Calculations with VASP at the PBE level were used to find the biaxial strain in the (001) plane for which the density of Ni (fcc) lies within 0.010 g/cm³ of 8.945 g/cm³. I could run the calculations only at the following settings: -1.5, -0.75, 0, +0.75 and +1.5 %.

I began at +1.5 %, which gave 8.841 g/cm³. It is known that stretching a crystal usually lowers its density. Because the current value was too low, this pointed to 0 % as the next setting, and the run there gave 8.950 g/cm³. With this value inside the tolerance, I ended the search, having made two runs.